## Matching a wanted electron affinity within films that contain sulfur

Which of 9 films that contain sulfur has an electron affinity of 3.167 eV, within 0.070 eV? The electron affinity is calculated with LDA in VASP, one candidate at a time. The geometries come from an earlier relaxation with r2SCAN.

The table below gives the band gap of every candidate. These values come from earlier calculations.

| candidate | crystal structure | film | band gap (eV) |
|---|---|---|---|
| SnSeS(110) | Imma | 10.6 Å | 0.487 |
| InAgS2(010) | Pna2_1 | 8.2 Å | 1.208 |
| Lu2S3(0001) | R-3c | 6.0 Å | 1.712 |
| ZrS2(100) | Pca2_1 | 12.8 Å | 1.137 |
| HgGeS(11-20) | P3m1 | 10.7 Å | 1.046 |
| CdS(10-10) | wurtzite | 7.1 Å | 1.489 |
| Cd3SeS2(010) | Imm2 | 12.6 Å | 1.104 |
| ReMoTe2S2(110) | Imm2 | 10.0 Å | 0.182 |
| Na4ZnCdS4(001) | I222 | 21.8 Å | 1.936 |

Earlier results for films that contain sulfur show that those with a larger band gap mostly have a smaller electron affinity. This guides the choice of candidate.

For ReMoTe2S2(110), the first candidate, the electron affinity is 4.652 eV. This lies above the target. We therefore try ZrS2(100), whose band gap is larger, at 1.137 eV. Its result is 3.403 eV. By a straight line through the last two results, the target needs a band gap of about 1.317 eV. We pick InAgS2(010), whose band gap of 1.208 eV is closest. It gives 4.881 eV. The calculation for InAgS2(010) moved away from the target. So the rule based on the band gap does not always hold. The search proceeds. Since the result is too high, Na4ZnCdS4(001) comes next. Its band gap of 1.936 eV is larger. The calculation gives 3.105 eV. This meets the target of 3.167 eV, so the search ends here.